I looked for a crystal among 12 crystals of space group I-4 with a mean nearest-neighbour distance of 1.4503 Å, within 0.0500 Å, calculating the mean nearest-neighbour distance for one candidate at a time with rSCAN in VASP 6.6.1. Each candidate's mean atomic mass is known in advance, as shown in the table below.

\begin{tabular}{lr}
\hline
candidate & mean atomic mass (u) \\
\hline
BPO4 & 18 \\
TiSiO4 & 23 \\
BaW2PbO8 & 70 \\
SiPbO4 & 50 \\
CaMgPb2P4 & 75 \\
AlGaCu2Se4 & 67 \\
SiGeO4 & 27 \\
Ge5SnPb4 & 131 \\
AlGaAu2Se4 & 101 \\
BAsO4 & 25 \\
Si4Ge5Sn & 59 \\
BNO4 & 15 \\
\hline
\end{tabular}

To choose among the candidates, I relied on earlier results for crystals of space group I-4: in these, the mean nearest-neighbour distance is mostly larger where the mean atomic mass is higher.

For the first candidate, AlGaAu2Se4, the calculation gives 2.4614 Å.

The value is above the target. Moving to a lower mean atomic mass, I calculated SiGeO4, whose mean atomic mass is 27 u, and found 1.6413 Å.

Since the result exceeds the target, the next candidate has a lower mean atomic mass. I took BNO4 (15 u) and obtained 1.3928 Å.

A straight line through the last two results puts the target at a mean atomic mass of about 18 u. Of the remaining candidates, BPO4 comes nearest (18 u), and it gives 1.4708 Å.

This crystal is therefore the one I was looking for.